### Mean nearest-neighbour distance of LiSbS2 (C2/c) as a function of biaxial strain in the (100) plane

The aim here is to find the biaxial strain in the (100) plane at which LiSbS2 (C2/c) has a mean nearest-neighbour distance of 2.6472 Å, within 0.0020 Å. The mean nearest-neighbour distance was calculated with PBEsol in VASP 6.6.1. Runs could be performed only at -1, -0.5, 0, +0.5 and +1 %.

We started at 0 %, which gives 2.6251 Å. The value is below the target. Since one run alone cannot tell us which way to go, we tried -0.5 % next and obtained 2.6400 Å. The last step helped but was not large enough. A run further on, at -1 %, gives 2.6481 Å. This is within the tolerance of the target, and the search ends here. An interpolation between the runs places the exact target of 2.6472 Å at about -0.944 %.